### Adjusting the density of GeSnS4 (I-4) by share of S replaced by Se

At which share of S replaced by Se does GeSnS4 (I-4) have a density of 4.40 g/cm³, within 0.07 g/cm³? Calculations with PBEsol in GPAW 26.7.0 provide the answer. We cannot choose the setting freely, because runs are possible only at 0, 25, 50, 75 and 100 %.

We start at 25 % and obtain 3.86 g/cm³. That is too low, and a single run does not show which way to move, so a second run follows at 0 %. It gives 3.48 g/cm³. From a straight line through the two latest points, the target should lie near 61 %. The closest setting available, 50 %, yields 4.23 g/cm³. The change was in the right direction, yet too small. Going further, to 75 %, gives 4.59 g/cm³. Since 50 % and 75 % are adjacent settings and the target of 4.40 g/cm³ lies between their results, the search cannot be refined any further. Neither result is within the tolerance. We report 50 % as the closer one, with 4.23 g/cm³. Drawing a straight line between the two results, the target would be reached at about 62 %.